# Search among films that contain aluminium for a given minimum direct gap

The task is to find, among 13 films that contain aluminium, one with a minimum direct gap of 1.222 eV to within 0.100 eV. Candidates are calculated one by one with LDA in VASP. The mean nearest-neighbour distance of each candidate is known from earlier calculations and is listed below.

```
candidate          crystal structure                   film  mean nearest-neighbour distance (Å)
InAlN2(11-20)                   P3m1                  6.6 Å                               1.8900
Al3BAs4(11-20)                   R3m                  7.7 Å                               2.2770
InAlSb2(11-20)                   R3m                  4.4 Å                               2.6534
Al2GaInO6(10-10)               P-3m1                  8.2 Å                               1.8690
AlGaSbAs(11-20)                  R3m                  4.1 Å                               2.4396
AlIn2Sb2As(010)                 Imm2                 13.2 Å                               2.6045
ScAlN2(110)                   P4/mmm                 12.8 Å                               2.0723
Al2In3AsP4(11-20)                R3m                  6.1 Å                               2.4134
YScAl2N4(110)                      –  8 Å, Y at the surface                               2.0426
ScZnAlO4(11-20)                  R3m                  4.8 Å                               1.8540
TaAlO4(100)                    I-4m2                  7.6 Å                               1.8532
NbAlO4(010)                     Cmmm                  6.5 Å                               1.8684
Al5AsP4(11-20)                   R3m                  5.8 Å                               2.3400
```

Within films that contain aluminium, earlier work shows that a smaller minimum direct gap is mostly found together with a larger mean nearest-neighbour distance, and candidates are chosen accordingly. The first candidate is NbAlO4(010), with a minimum direct gap of 2.915 eV. The result exceeds the target. The next candidate is therefore Al5AsP4(11-20), whose mean nearest-neighbour distance is larger at 2.3400 Å, and it yields 0.331 eV. With the result below the target, ScAlN2(110) follows, having a mean nearest-neighbour distance of 2.0723 Å, which is smaller. Its result is 1.083 eV. A straight line through the last two results puts the target at a mean nearest-neighbour distance of about 2.0228 Å. Of the candidates left, YScAl2N4(110) comes nearest (2.0426 Å), and it gives 0.210 eV. With YScAl2N4(110), the search moves away from the target despite the rule of thumb, indicating that more than the mean nearest-neighbour distance matters. With the result below the target, Al2GaInO6(10-10) follows, having a mean nearest-neighbour distance of 1.8690 Å, which is smaller. Its result is 1.835 eV. A linear estimate from the last two results places the target near a mean nearest-neighbour distance of 1.9345 Å. The closest remaining candidate is InAlN2(11-20), at 1.8900 Å, which yields 1.171 eV. This crystal meets the target within the tolerance and is the one sought, found after six runs.